**Which of the crystals that contain lutetium reaches the target refractive index**

Among 11 crystals that contain lutetium, we look for a refractive index of 1.85, within 0.02, and run PBE in VASP on one candidate at a time.

Earlier calculations give the minimum direct gap of each candidate, as the table lists.

| candidate | minimum direct gap (eV) |
|---|---|
| CsLuS2 (R-3m) | 2.764 |
| LuInO3 (P3m1) | 1.776 |
| LuNbSi2O8 (I-4m2) | 2.793 |
| Cs2NaLuCl6 (Fm-3m) | 5.325 |
| LuNbSiGeO8 (I-4m2) | 3.029 |
| LuAl2BiO6 (R3) | 3.067 |
| LuF3 (P-3m1) | 7.675 |
| LaLuAl2O6 (R32) | 4.961 |
| LuAlO3 (I4/mcm) | 4.050 |
| LuBO3 (R-3c) | 5.334 |
| Lu2AlGaO6 (R3) | 4.250 |

The search draws on earlier results for crystals that contain lutetium, in which the refractive index is mostly lower where the minimum direct gap is larger. For LuAl2BiO6, the first candidate, we obtain a refractive index of 2.27. Too high. The next candidate, LuBO3, has a larger minimum direct gap (5.334 eV) and yields 1.85. This crystal is the one the search looks for, so it ends here.